From a set of 12 crystals that contain oxygen, a crystal with a volume per atom of 16.1 Å³ is sought, with a tolerance of 0.2 Å³. The volume per atom is computed for one candidate at a time using MACE-MPA-0 in MACE 0.3.16. Each candidate is listed below together with its mean atomic mass, which is already known.

| candidate | mean atomic mass (u) |
|---|---|
| Zr2HfSiO8 (R-3m) | 43 |
| Zr3TiO8 (C222) | 37 |
| BaSrHfTiO6 (Pmmm) | 55 |
| MgNiO2 (P3m1) | 29 |
| ScPb2SbO6 (Fm-3m) | 68 |
| HfPbO3 (P4/mbm) | 87 |
| Sr2TiNbO6 (I4/m) | 41 |
| Ba4ZnCu2HgO8 (I4/mmm) | 67 |
| Y4Ti2MnCuO12 (P-1) | 38 |
| MgZnSn4O10 (Amm2) | 45 |
| BaSrCuO3 (C2/m) | 56 |
| Mn2BiSbO6 (R3) | 54 |

Earlier results for crystals that contain oxygen show that those with a higher mean atomic mass mostly have a larger volume per atom. This relation is used to guide the choice of candidates. Starting with Sr2TiNbO6, the result obtained is 12.9 Å³. Since the result falls short of the target, the next candidate should have a higher mean atomic mass. Ba4ZnCu2HgO8, at 67 u, is selected and yields 18.5 Å³. Fitting a straight line to the last two points gives a mean atomic mass of roughly 56 u for the target. Among the candidates left, BaSrCuO3, with 56 u, is closest. Its result is 16.2 Å³. This crystal meets the criterion, and no further candidates need to be examined.